Calculations with UPET at the PET-OMAD-S level are used to find the share of In replaced by Sb at which AlGa2InP4 (Amm2) has a lattice parameter c of 3.8673 Å ± 0.0050 Å. The data set contains runs at 0, 33.3, 66.7 and 100 % and at no other settings.

The search starts at 0 %, which gives 3.9228 Å.

After the first run, at a boundary setting, the value exceeded the target. The search continues on the one remaining side with 33.3 %, which yields 3.9180 Å.

Right direction, insufficient step. Next run at 100 %: 3.8550 Å.

The target falls between the values obtained at 33.3 % and 100 %, so the next run is at 66.7 %. Result: 3.8825 Å.

The target 3.8673 Å is bracketed but not met. The results for 66.7 % and 100 %, two neighbouring settings, both miss the tolerance. 100 % is the closer of the two, with 3.8550 Å. A linear fit through both results meets 3.8673 Å at about 85 %.